We seek a crystal with a change in volume per atom of -0.74 %, within 0.09 %, among 8 manganese-doped crystals. Each candidate is calculated in turn with SevenNet-l3i5+D3(BJ), using SevenNet. Earlier calculations give the distance to the site's neighbours of each candidate. The values are listed below.

| candidate | crystal structure | defect | mean distance to neighbours (Å) |
|---|---|---|---|
| InSe | R3m | Mn-doped, cell of 28 atoms | 2.585 |
| TaAlFe2 | Heusler | Mn-doped, cell of 32 atoms | 2.543 |
| Sb2AsS2 | C2/m | Mn-doped, cell of 30 atoms | 2.517 |
| Li2ScInO4 | I-4m2 | Mn-doped, cell of 32 atoms | 2.198 |
| SiGe3 | C2/m | Mn-doped, cell of 48 atoms | 2.340 |
| Cu2ZnSnS4 | I-42m | Mn-doped, cell of 32 atoms | 2.364 |
| Y3Sc4N7 | C2/m | Mn-doped, cell of 42 atoms | 2.284 |
| Cd3SeS2 | P3m1 | Mn-doped, cell of 36 atoms | 2.516 |

For manganese-doped crystals, the change in volume per atom has mostly decreased as the distance to the site's neighbours increased in earlier results. The choice of the next candidate follows this pattern.

The calculation begins with Mn-doped Cu2ZnSnS4 and yields 1.33 %. Since the result is too high, a candidate with a larger distance to the site's neighbours is chosen. Mn-doped InSe has a distance to the site's neighbours of 2.585 Å and gives -0.76 %. With this result the sought crystal is found. The search is complete.